The band gap of crystals that contain arsenic and a search for a set value

We look for a crystal among 16 crystals that contain arsenic with a band gap of 5.35 eV. A result within 0.08 eV counts. Each candidate is calculated on its own with r2SCAN+D4 in VASP 6.6.1.

For each candidate, the mean nearest-neighbour distance is already known from earlier calculations. The table shows these values.

\begin{tabular}{lrr}
\hline
candidate & structure & mean nearest-neighbour distance (Å) \\
\hline
SrMg2As2 & P-3m1 & 2.7708 \\
Al4As3P & Amm2 & 2.4092 \\
As2Se3 & C2/m & 2.4821 \\
AlGa3SbAs3 & Amm2 & 2.4699 \\
AlB2AsP2 & I-4m2 & 2.0826 \\
In2SbAs & P3m1 & 2.6907 \\
AlGaIn2As4 & Pmm2 & 2.5057 \\
CdAs2 & I4\_122 & 2.5301 \\
InAs & wurtzite & 2.6341 \\
Ag3AsO3 & R3c & 1.9745 \\
AlAs & zinc blende & 2.4500 \\
BaMg2As2 & P-3m1 & 2.8223 \\
In2AsP & R-3m & 2.7652 \\
Al5SbAs5P & Cm & 2.4441 \\
AlAsO4 & I-4 & 1.6923 \\
Al5GaAs5P & Cm & 2.4208 \\
\hline
\end{tabular}

For crystals that contain arsenic, earlier results show that the mean nearest-neighbour distance and the band gap mostly move in opposite ways. So a larger mean nearest-neighbour distance points to a smaller band gap. I chose candidates with this in mind. We start with AlAs. The result is 1.79 eV. Since the result is too low, we look for a smaller mean nearest-neighbour distance. AlAsO4 has 1.6923 Å. Its result is 5.31 eV. It meets the target within the tolerance. The search needed two runs to find this crystal.